Target for this search: an effective hole mass of 0.6 mₑ, within 0.1 mₑ, among 9 crystals that contain aluminium. Candidates are calculated in turn with r2SCAN in VASP 6.6.1. Listed here is minimum direct gap for the candidates, as found in earlier calculations.

```
candidate    structure  minimum direct gap (eV)
Al2Ga2SbAs3       Amm2                      0.5
AlGa2P3         P6_3mc                      2.0
Al2GaB2As5        Imm2                      0.7
AlGa3SbAs3          Cm                      0.8
LiAlTe2            R3m                      0.8
Al7Sb4As3           Cm                      1.4
Al2Ga2Sb3As         Pm                      0.5
Al5InN6           P2/m                      4.4
Sc2AlInN4         C2/m                      2.2
```

For crystals that contain aluminium, earlier results indicate that effective hole mass is mostly larger where minimum direct gap is larger. The search uses this to pick candidates. The search begins with Al2Ga2Sb3As, which gives 0.1 mₑ. Too low. Next is Sc2AlInN4, whose minimum direct gap of 2.2 eV is larger, with a result of 0.7 mₑ. Being within the tolerance, this crystal concludes the search.